## Finding the share of Ta replaced by Zr at which Ta2NbCN2 (Amm2) reaches a given lattice parameter c

Which share of Ta replaced by Zr gives Ta2NbCN2 (Amm2) a lattice parameter c of 5.1772 Å, to within 0.0010 Å? Calculations with PBEsol in VASP are used to find out. Consider only 0, 8.33, 12.5 and 25 %, since runs at any other setting are not possible here.

Start with 12.5 %. The result is 5.1852 Å. The first value lies above the target. A second run at 25 % is needed to find the direction, and it yields 5.2015 Å. Drawing a straight line through the last two results puts the target near 6.4 %. The closest setting available is 8.33 %. It gives 5.1832 Å. From the last two runs, a linear estimate gives 2.9 %. The run at the nearest setting, 0 %, yields 5.1770 Å. With 5.1770 Å at 0 %, the search is complete after four runs.

For reference, every run is collected in the following table, in order of execution.

\begin{tabular}{lr}
\hline
share replaced (\%) & c (Å) \\
\hline
12.5 & 5.1852 \\
25 & 5.2015 \\
8.33 & 5.1832 \\
0 & 5.1770 \\
\hline
\end{tabular}